**Finding the biaxial strain in the (001) plane that gives ZnSn3O4 (Pmm2) a chosen band gap**

I want to find the biaxial strain in the (001) plane at which ZnSn3O4 (Pmm2) has a band gap of 0.43 eV, within 0.02 eV. For this I use r2SCAN+rVV10 in VASP. Before these calculations, the structures had been relaxed with another method, namely PBE+D3(BJ). Keep in mind that the only settings I am able to compute are -2.25, -1.5, -0.75 and 0 %.

At 0 % I obtain 0.66 eV.

My first run used a setting at one end of the range, and the value came out too high. That leaves settings on one side only, so I try -1.5 % next, which gives 0.44 eV. That meets the target 0.43 eV within the tolerance, and I stop.